Screening crystals that contain tungsten for a chosen mean nearest-neighbour distance

The aim was to find, among 8 crystals that contain tungsten, one whose mean nearest-neighbour distance is 2.6381 Å to within 0.0200 Å. I used PET-OMat-S in UPET 0.3.1 and calculated one candidate at a time. The table below gives the known mean atomic mass of every candidate.

```
candidate  structure  mean atomic mass (u)
Ru2WN3         P-6m2                 71.33
KSrLaWO6       F-43m                 54.55
Al7Pt3WMo       P312                 87.83
MgWN2       P6_3/mmc                 59.04
Ag3W5           C2/m                155.35
ZrWC2          P-6m2                 74.77
IrWO6         P4/mmm                 59.01
TiWC2           P3m1                 63.93
```

For crystals that contain tungsten, earlier results indicate that a higher mean atomic mass mostly goes with a larger mean nearest-neighbour distance, and I chose the candidates with this in mind. A first run for TiWC2 gives 2.0596 Å. Too low, so I looked for a higher mean atomic mass and took Ag3W5 (155.35 u). The result is 2.6492 Å. This crystal is the one I was looking for.